I want the biaxial strain in the (001) plane at which Zr2Ti3N5 (C2/m) has a density of 6.254 g/cm³, to within 0.010 g/cm³. To find it, I run PBE calculations in VASP. Only the following settings can be computed: -1.5, -0.75, 0, +0.75 and +1.5 %.

The first run, at 0 %, gives 6.160 g/cm³. So far the value is too low. From physics, stretching a crystal usually lowers its density. I therefore continue with -1.5 %, and the result is 6.290 g/cm³.

The straight line through the last two runs crosses the target at about -1.08 %. I therefore calculate at -0.75 %, the nearest setting, which yields 6.225 g/cm³. The results for -1.5 % and -0.75 % lie on either side of the target of 6.254 g/cm³, and there is no setting between them. Neither is within the tolerance. The closer one is -0.75 %, with 6.225 g/cm³. By linear interpolation the target corresponds to about -1.08 %.